Exercise: which of 13 crystals of space group I-4 has a minimum direct gap of 9.941 eV, within 0.200 eV? The minimum direct gap is calculated one candidate at a time with PBE0@PBE in GPAW 26.7.0. Structural relaxation was carried out separately, with PBEsol, prior to these calculations.

For all candidates, the mean atomic mass is available beforehand:

```
candidate  mean atomic mass (u)
Al2CdSe4                     69
Ge5SnN8                      42
BPSe4                        60
AlBiO4                       50
AlIn4SbP4                    73
SiGeSn2O8                    39
In2CdSe4                     94
Si4PbC5                      38
Ga4SbAsP2                    67
BAsO4                        25
BeSO4                        18
LiZnPS4                      33
Ga2CdSe4                     81
```

In earlier results for crystals of space group I-4, crystals with a higher mean atomic mass mostly have a smaller minimum direct gap. This rule, which applies to crystals of space group I-4, directs the search.

Start with Si4PbC5. The result is 3.961 eV. The result is below target, so a lower mean atomic mass is called for. BeSO4 has 18 u and comes out at 10.023 eV. The condition is satisfied, and the search is complete after two runs.